Adjusting strain along [001] under uniaxial stress to set the minimum direct gap of SiGe3O8 (P2/m)

This search determines the strain along [001] under uniaxial stress that brings the minimum direct gap of SiGe3O8 (P2/m) to 3.860 eV, within 0.005 eV. Calculations use GLLB-SC and are performed in GPAW 26.7.0. The geometries are those obtained from an earlier relaxation with PBE. Runs are available only at the following settings: -1.6, -0.8, 0, +0.8 and +1.6 %.

The initial calculation at 0 % yields 3.785 eV.

Since the value falls short of the target and a single point gives no slope, a run at −1.6 % follows. Result: 3.858 eV. This is within the tolerance, and the search ends.